Among 9 crystals of space group Cmmm that contain chlorine, the aim was to find one with a band gap of 2.12 eV, within 0.20 eV. Each candidate was calculated separately with PBE in CP2K.

For each candidate, the volume per atom was known from earlier calculations. The values were as follows.

| candidate | volume per atom (Å³) |
|---|---|
| CuBiCl4 | 26.5 |
| In4Br3Cl | 31.5 |
| Cs4Br3Cl | 41.9 |
| Tl4Br3Cl | 32.6 |
| BiSbN2Cl2 | 20.7 |
| TaBiN2Cl2 | 19.1 |
| NbBiN2Cl2 | 19.3 |
| Sr2Cl2O | 24.9 |
| K4Br3Cl | 31.9 |

Earlier results showed a trend for crystals of space group Cmmm that contain chlorine: those with a larger volume per atom mostly had a larger band gap. This guided which candidate was tried.

For the first candidate, In4Br3Cl, the band gap was 1.13 eV.

To bring the value up, a candidate with a larger volume per atom was needed. The choice was Tl4Br3Cl, at 32.6 Å³, and its result was 2.00 eV.

The result was within the tolerance, so this crystal was the one looked for.